We look for the biaxial strain in the (0001) plane that brings the minimum direct gap of Pb2Bi2Se5 (P-3m1) to 0.264 eV, with a tolerance of 0.008 eV. Each run uses rev-vdW-DF2 in VASP. For this task, you pick your runs from -2, -1, 0, +1 and +2 % and from nothing else.

Run one uses 0 % and returns 0.347 eV.
The value is above the target. A single run gives no direction, so you try +1 % next and get 0.306 eV.
Drawing a straight line through the last two results puts the target near +2.0 %. The run at +2 %, the nearest setting, gives 0.265 eV.
This lies within the tolerance, so the search stops.